# Crystals that contain sulfur: screening by band gap

This section searches 15 crystals that contain sulfur for one whose band gap is 2.614 eV, within 0.100 eV. Each candidate is calculated separately with HSE06 in VASP 6.6.1. The crystal structures were relaxed beforehand with PBEsol, a different method from the one used for these values. The following table gives the known mean atomic mass of every candidate.

| candidate | mean atomic mass (u) |
|---|---|
| AlIn3S4 (Cc) | 62.5 |
| Mg5TeS4 (I-4m2) | 37.7 |
| Mg3Te2S (P-3m1) | 60.0 |
| Zn3CdS4 (P3m1) | 54.6 |
| Y3AlCdS7 (P6_3) | 52.5 |
| Zn3Hg2SeS4 (R3m) | 80.5 |
| ZnPbSeS (R3m) | 95.9 |
| Hf2Sn2SeS7 (P1) | 74.8 |
| In2Ag2Te3S (C2) | 107.5 |
| LiScS2 (R-3m) | 29.0 |
| NaTaSO2 (P4/mmm) | 53.6 |
| FeS2 (Pa-3) | 40.0 |
| CdSnS2 (P-6m2) | 73.8 |
| HfMoS3 (P2_1/m) | 74.1 |
| In4Te3S (Pm) | 109.3 |

Previous results for crystals that contain sulfur show mean atomic mass and band gap varying in opposite directions in most cases, those with a higher mean atomic mass having a smaller band gap. This was used to direct the search. The search begins with HfMoS3, which gives 0.000 eV. Since the result is too low, Mg5TeS4 is chosen next for its lower mean atomic mass of 37.7 u. Its calculated value is 2.568 eV. This crystal is therefore the one sought.